Of 9 films with (100) faces that contain oxygen, one is sought whose ionisation energy comes to 4.508 eV, within 0.100 eV. Each candidate is calculated in turn with PBE in VASP. Earlier calculations give the band gap of each candidate:

| candidate | crystal structure | film | band gap (eV) |
|---|---|---|---|
| LiGeBO4(100) | I-4 | 9.1 Å | 3.29 |
| Lu2Si3N4O3(100) | P-42_1m | 7.6 Å | 1.24 |
| Mg3ZnO4(100) | I4/mmm | 6.4 Å | 2.25 |
| ZrHfO4(100) | P2_1 | 5.1 Å | 3.48 |
| ZrO2(100) | Pca2_1 | 5.3 Å | 3.76 |
| CsClO3(100) | Pmn2_1 | 13.1 Å | 5.22 |
| SiO2(100) | rutile | 8.5 Å | 4.56 |
| CuBiSeO(100) | P4/nmm | 4.0 Å | 0.44 |
| MgTa2O6(100) | P4_2/mnm | 9.5 Å | 3.25 |

The search is guided by a trend seen in earlier results for films with (100) faces that contain oxygen: where the band gap is larger, the ionisation energy is mostly higher as well. The calculation for Mg3ZnO4(100) comes first and yields 4.834 eV. The value is too high. With a smaller band gap of 1.24 eV, Lu2Si3N4O3(100) is next and gives 4.469 eV. This is the crystal that was looked for, and the search stops here.